Search over biaxial strain in the (001) plane for a chosen mean nearest-neighbour distance of Si7Sn5 (Cm)

This search looks for the biaxial strain in the (001) plane at which the mean nearest-neighbour distance of Si7Sn5 (Cm) equals 2.4964 Å within 0.0010 Å. Each run is a GFN1-xTB calculation in tblite 0.8.0. Calculations can be run at -1, 0, +1 and +2 %, but not at values in between or beyond these.

My first run is at -1 % and gives 2.4748 Å. At this point the result was too low. It is known that stretching a crystal usually moves its atoms apart, so the next run used +1 % and gave 2.4888 Å. From the last two runs, a linear estimate gives roughly +2.1 %. I use +2 %, as close as the settings allow, and get 2.4968 Å. The search is complete after three runs, as the result falls within the tolerance.